Finding the biaxial strain in the (001) plane that gives MgO (rock salt) the wanted minimum direct gap

This search looks for the biaxial strain in the (001) plane that brings the minimum direct gap of MgO (rock salt) to 4.18 eV, within 0.02 eV, using PBE in Elk. We can run at -1.2, 0, +1.2 and +2.4 %, nothing in between.

First run at 0 % gives 4.50 eV. The result lies above the target, so a second run at -1.2 % is needed to find the direction. It gives 4.63 eV. A linear estimate from the last two runs points to about +3.0 %. The closest available setting, +2.4 %, gives 4.17 eV. Target reached within the tolerance after three runs, so no further runs are needed.